Which of 14 crystals of four elements has a maximum zone-centre phonon frequency without LO shift of 262 cm⁻¹, within 20 cm⁻¹? We calculate the maximum zone-centre phonon frequency without LO shift with PET-OMat-S in UPET, one candidate at a time. First, the bulk modulus of every candidate. Earlier calculations give these values:

| candidate | bulk modulus (GPa) |
|---|---|
| YSc3In2N6 (C2/m) | 171 |
| Cr2BiAsO6 (R3) | 118 |
| Al4CoNiRu2 (R-3m) | 185 |
| MnFeCo2Ni4 (P-4m2) | 175 |
| Hf2Ti4CN (P-3m1) | 124 |
| Ti8Al2C3N3 (P3m1) | 178 |
| TaCoNiSi2 (I-4m2) | 199 |
| ZrWMoC2 (R3m) | 219 |
| Y2Pd2SiTe (R3m) | 79 |
| Li2Al4NiPt (R-3m) | 112 |
| LuMgZn3In3 (P-4m2) | 49 |
| ZrTi2Nb2N5 (Cm) | 262 |
| LiInPtPb (F-43m) | 62 |
| Sc2ZrAs2Se2 (Pmmm) | 83 |

To choose, we use what earlier results show for crystals of four elements. Those with a higher bulk modulus mostly have a higher maximum zone-centre phonon frequency without LO shift as well.

First up is Ti8Al2C3N3, with a maximum zone-centre phonon frequency without LO shift of 642 cm⁻¹. We are above the target. So we look for a lower bulk modulus. LuMgZn3In3, at 49 GPa, gives 210 cm⁻¹. From the last two results, a straight line points to a bulk modulus of roughly 65 GPa. We take LiInPtPb, with 62 GPa, as the closest. It gives 228 cm⁻¹. Using a straight line through the last two results, we aim for a bulk modulus near 87 GPa. The best match left is Sc2ZrAs2Se2, at 83 GPa. It gives 266 cm⁻¹. This is the crystal we were looking for.